The aim is to find the thickness of a film with (111) faces at which the mean nearest-neighbour distance of Mg2Sc6O (Fm-3m) reaches 2.387 Å, within 0.001 Å. Calculations with PBEsol in the unnamed plane-wave code are used to answer this. Calculations are available only at 5.2, 10.4, 15.6 and 20.8 Å, so the question can be answered only for these settings.

Starting at 10.4 Å, the calculation returns 2.406 Å.
The value is too high. Since one run alone does not indicate the direction, a second calculation follows at 15.6 Å, yielding 2.411 Å.
Because the last change led away from the target, the next setting, 5.2 Å, lies on the other side. It gives 2.388 Å.
That value is acceptable, and the search is complete.